The goal is a crystal with an effective hole mass of 1.102 mₑ. A deviation of up to 0.060 mₑ is accepted. There are 15 crystals that contain caesium to choose from. We calculate them one by one with LDA in VASP. The band gap of each candidate is known from earlier calculations. The values are listed below.

```
candidate	structure	band gap (eV)
Cs2TiF6	P-3m1	5.026
CsPb2I5	I4/mcm	1.855
CsPbBr3	cubic perovskite	1.159
CsPbBr2F	P4/mmm	1.447
CsPb2Br5	I4/mcm	2.846
CsGe3P3	Pmc2_1	0.637
Cs5KCl6	C2/m	5.075
Cs2TlBiF6	Fm-3m	2.323
CsPb2Cl5	I4/mcm	3.596
Cs2ICl	R-3m	3.842
Cs2RbBiF6	Fm-3m	4.505
CsRbIn2Br3F3	R3m	2.272
Cs2SnPbI6	P4/m	0.568
Cs2LiLuCl6	R-3m	5.038
CsHgSbS3	Cmc2_1	1.166
```

Among crystals that contain caesium, earlier results link a larger band gap to a larger effective hole mass in most cases. This guides the search. The search begins with Cs2RbBiF6, which gives an effective hole mass of 1.206 mₑ. Since the result is too high, Cs2ICl comes next. Its band gap of 3.842 eV is smaller. The calculation gives 1.458 mₑ. For Cs2ICl, the value moved away from the target, contrary to the rule of thumb. The band gap alone does not decide the result. We continue. Since the result is too high, CsPb2Br5 comes next. Its band gap of 2.846 eV is smaller. The calculation gives 1.159 mₑ. This is the crystal that was sought.